Among 11 films with (110) faces, we searched for one with an electron affinity of 1.18 eV, within 0.10 eV, calculating one candidate at a time with VASP 6.6.1 at the HSE06+D3(BJ) level. The crystal structures used in these calculations had previously been relaxed at the PBE level. Earlier calculations provide the band gap for every candidate, as summarized below.

```
candidate       crystal structure                     film  band gap (eV)
InSb(110)             zinc blende                    4.7 Å            1.7
Al5Sb2As3(110)                  –  10 Å, Sb at the surface            0.9
SrTe(110)               rock salt                   11.9 Å            2.2
CuCl(110)             zinc blende                    9.6 Å            2.7
HgSe(110)             zinc blende                   11.1 Å            0.9
LuN(110)                rock salt                   10.1 Å            1.6
Al5As3P2(110)                   –   10 Å, P at the surface            1.5
CsCl(110)               rock salt                    7.5 Å            5.0
AlAs(110)             zinc blende                    6.1 Å            0.9
InAs(110)             zinc blende                   13.1 Å            1.1
KBH4(110)                   F-43m                   11.9 Å            6.4
```

In earlier results for films with (110) faces, crystals with a larger band gap mostly had a smaller electron affinity, which guides the selection here. The search starts with InSb(110), which yields an electron affinity of 3.53 eV. With the result above the target, we turned to CsCl(110), whose band gap of 5.0 eV is larger, and found 1.23 eV. With this result, the search has found the crystal it was looking for, after two runs.